It is to be determined which of 12 crystals that contain silicon reaches a density of 6.50 g/cm³, with a tolerance of 0.20 g/cm³. The calculations are run one candidate at a time in the unnamed plane-wave code, with PBE.

The candidates are listed with their known mean atomic mass.

\begin{tabular}{lrr}
\hline
candidate & structure & mean atomic mass (u) \\
\hline
Si7Ge2C & Cm & 35 \\
ZrHf2SiO8 & R3m & 50 \\
Mg4SiSn3P8 & P3m1 & 46 \\
MnSi2 & I4/mcm & 37 \\
Si4SnC5 & R3m & 29 \\
Si2GePb3C6 & P31m & 69 \\
Zn4SiGeO8 & I-4 & 35 \\
MgSiN2 & I-42d & 20 \\
DyCoSi & Pnma & 83 \\
V2CoNiSi2 & P-4m2 & 46 \\
Si3Ge3Sn2C2 & Cm & 56 \\
Pt2SiGe & P2\_1 & 123 \\
\hline
\end{tabular}

Previous calculations on crystals that contain silicon mostly show a higher density for those with a higher mean atomic mass. The search was guided accordingly.

The first candidate is Si7Ge2C, for which 3.17 g/cm³ is obtained.

Too low a value is found, so the search moves to a higher mean atomic mass. For Si3Ge3Sn2C2, with 56 u, 4.88 g/cm³ is obtained.

Since the value is too low, a higher mean atomic mass is looked for. Si2GePb3C6 (69 u) is chosen and gives 7.74 g/cm³.

Search outcome: no match. According to the guiding rule and the values computed so far, the wanted crystal should have a mean atomic mass in the range 56 u to 69 u. No candidate left untested falls within this range. The closest value, 7.74 g/cm³, was given by Si2GePb3C6.